**Finding a crystal with a given ionisation energy among films that contain sulfur**

We have 12 films that contain sulfur. We look for one with an ionisation energy of 5.9 eV, within 0.1 eV. Each candidate is calculated separately with PBE, using GPAW.

We already know the mean nearest-neighbour distance of every candidate from earlier calculations. The values are as follows.

| candidate | crystal structure | film | mean nearest-neighbour distance (Å) |
|---|---|---|---|
| V4GaS8(001) | F-43m | 4.9 Å | 2.30 |
| KMnS2(001) | C2/c | 4.9 Å | 2.44 |
| Zn2SeS(11-20) | R3m | 4.0 Å | 2.31 |
| TlBiSeS(100) | C2/m | 22.6 Å | 2.95 |
| Y2Se2S(11-20) | P-6m2 | 8.8 Å | 2.70 |
| AlGaS3(001) | C2/m | 13.8 Å | 2.30 |
| NaS2(110) | I-42d | 3.4 Å | 2.32 |
| Zn3Se2S(10-10) | P6_3mc | 6.9 Å | 2.36 |
| Na2S(010) | Pnma | 10.8 Å | 2.72 |
| Zn2CdSeS2(100) | Imm2 | 8.0 Å | 2.37 |
| NaBiS2(11-20) | R-3m | 4.1 Å | 2.59 |
| LiGaS2(11-20) | R3m | 5.4 Å | 2.31 |

To choose, we look at earlier results for films that contain sulfur. There, a lower ionisation energy mostly goes with a larger mean nearest-neighbour distance.

First we calculate Zn3Se2S(10-10). This gives 5.7 eV.

The value falls short of the target. Next is Zn2SeS(11-20), with a smaller mean nearest-neighbour distance, namely 2.31 Å. The calculation gives 6.0 eV.

This is the crystal sought. We found it after two runs.